LDA calculations in CP2K are used to find the pressure at which the minimum direct gap of Y2GaInS6 (P-6m2) equals 0.445 eV to within 0.008 eV. Runs are available at 0, 1.5, 3, 4.5 and 6 GPa and at no other settings.

The search opens with a run at 6 GPa, which gives 0.500 eV. With the first run at a limit of the range and its value too high, the remaining choices all lie on one side. The run at 3 GPa yields 0.425 eV. From the last two results, a linear estimate places the target at roughly 3.8 GPa. The run at 4.5 GPa, the nearest available setting, yields 0.464 eV. No setting reaches the target of 0.445 eV. It lies between the results for the neighbouring settings 3 GPa and 4.5 GPa, but neither is within the tolerance. The closest is 4.5 GPa, with 0.464 eV. A straight line between the two results would reach the target at about 3.8 GPa.